### Finding a crystal with a required density of states near the Fermi level among crystals of space group C2/m

Here we search 9 crystals of space group C2/m for one with a density of states near the Fermi level of 0.563 states/eV per atom, accepting a deviation of 0.020 states/eV per atom. The calculations, made one candidate at a time, use RPBE in SIESTA.

Before we begin, we collect the known values of mean atomic mass for all candidates in a table.

\begin{tabular}{lr}
\hline
candidate & mean atomic mass (u) \\
\hline
WMoSi4 & 65 \\
Pb2BiAsS6 & 89 \\
Al5NiCu2Rh2 & 53 \\
BaNi2As2 & 81 \\
Al2Cu3 & 49 \\
Al3Cu & 36 \\
Zr3HfC4 & 63 \\
NbMo7 & 96 \\
TaMo7 & 107 \\
\hline
\end{tabular}

Among crystals of space group C2/m, a higher mean atomic mass has mostly gone together with a higher density of states near the Fermi level in earlier results. This helps us decide which candidate to try next.

Our starting candidate is Zr3HfC4, whose density of states near the Fermi level is found to be 0.147 states/eV per atom. We are below the target, so we look for a higher mean atomic mass. The choice falls on TaMo7, with 107 u, which gives 0.560 states/eV per atom. This crystal meets the target within the tolerance, which concludes the search.